We look among 11 sheets that contain selenium for one whose electron affinity is 4.545 eV, to within 0.040 eV. Each candidate is calculated separately with LDA in SIESTA 5.4.2. The table lists the mean nearest-neighbour distance of every candidate, taken from earlier calculations.

```
candidate                           form  mean nearest-neighbour distance (Å)
GaSe                            3 layers                                 2.44
WTeSe                       single layer                                 2.60
In4Te2SeS                       2 layers                                 2.65
BiSbTe2Se                       2 layers                                 2.96
Sb4Te5Se                    single layer                                 2.99
BiSbTeSe2                   single layer                                 2.90
PtSe2      parallel, Se over a deeper Se                                 2.52
GaIn2Se3                        2 layers                                 2.51
Al2SeS                      single layer                                 2.37
Sn3Se5S                     single layer                                 2.66
Y2Se3                           3 layers                                 2.76
```

Earlier results for sheets that contain selenium show that those with a larger mean nearest-neighbour distance mostly have a larger electron affinity. That guides the choice here.

1. Starting with GaSe, we get an electron affinity of 4.198 eV.
2. Since that is too low, we pick a crystal with a larger mean nearest-neighbour distance, namely WTeSe at 2.60 Å. It gives 3.881 eV.
3. WTeSe went the wrong way, against the rule of thumb. The mean nearest-neighbour distance does not decide everything. We continue. Since that is too low, we pick a crystal with a larger mean nearest-neighbour distance, namely BiSbTeSe2 at 2.90 Å. It gives 5.027 eV.
4. Join the last two results with a straight line and the target falls at a mean nearest-neighbour distance near 2.77 Å. We take Y2Se3, with 2.76 Å, and get 5.000 eV.
5. Above target. Next is In4Te2SeS, with a smaller mean nearest-neighbour distance of 2.65 Å. Result: 4.555 eV.

This is the crystal that was sought, with a value matching 4.545 eV.